**Control of the band gap of CdSiN2 (Pna2_1) through the thickness of a film with (010) faces**

At what thickness of a film with (010) faces does the band gap of CdSiN2 (Pna2_1) come to 1.789 eV, within 0.004 eV? Calculations with r2SCAN in the unnamed plane-wave code provide the answer. Only a fixed set of settings could be run, namely 6.7, 10, 13.3 and 16.7 Å.

The starting point was 6.7 Å, where the value came out as 1.768 eV.

At the extreme setting used first, the result came out too low. This left settings on one side only, and the following run, at 10 Å, gave 1.790 eV.

This falls within the tolerance, and the search was complete.